## Searching lead-doped crystals that contain selenium for a chosen substitution energy

Among 14 lead-doped crystals that contain selenium, we look for a substitution energy of 1.20 eV, within 0.09 eV. Calculations with PET-OMat-S+D3(BJ) in UPET handle one candidate at a time. For each candidate, the distance to the site's neighbours comes from earlier calculations. They are listed below.

```
candidate    crystal structure                                                              defect  mean distance to neighbours (Å)
BiSb3Te3Se3                 P1                                          Pb-doped, cell of 30 atoms                            3.135
Ga2In2Se3S                P3m1  Pb-doped, +1% biaxial strain in the (0001) plane, cell of 32 atoms                            2.804
Na3CaYSe4                P-43m                                          Pb-doped, cell of 36 atoms                            3.013
Ga3InSe4                  P3m1                                          Pb-doped, cell of 32 atoms                            2.747
BiSe                     P-3m1                                          Pb-doped, cell of 36 atoms                            3.037
Sb2Te2Se                  R-3m                                          Pb-doped, cell of 35 atoms                            3.095
GaIn3Se4                  P3m1                                          Pb-doped, cell of 32 atoms                            2.839
InSe                     P-6m2                                          Pb-doped, cell of 32 atoms                            2.834
InAgSe2                  I-42d                                          Pb-doped, cell of 32 atoms                            2.820
ScAlSe3                   P3m1                                          Pb-doped, cell of 35 atoms                            2.835
GaIn3Se2S2                P3m1  Pb-doped, −3% biaxial strain in the (0001) plane, cell of 32 atoms                            3.051
GaIn3Se3S                 P3m1                                          Pb-doped, cell of 32 atoms                            2.827
GaInSe2                   P3m1                                          Pb-doped, cell of 32 atoms                            2.817
Ga4TeSe2S                 P3m1                                          Pb-doped, cell of 32 atoms                            2.733
```

The choice of candidates draws on a trend seen in lead-doped crystals that contain selenium. There, a larger distance to the site's neighbours mostly goes with a lower substitution energy.

We start with Pb-doped InSe. The calculation gives 1.07 eV. This is below the target. A candidate with a smaller distance to the site's neighbours should help, and Pb-doped GaInSe2 has one, at 2.817 Å. Its result is 1.14 eV. This crystal matches 1.20 eV closely enough. The search is over.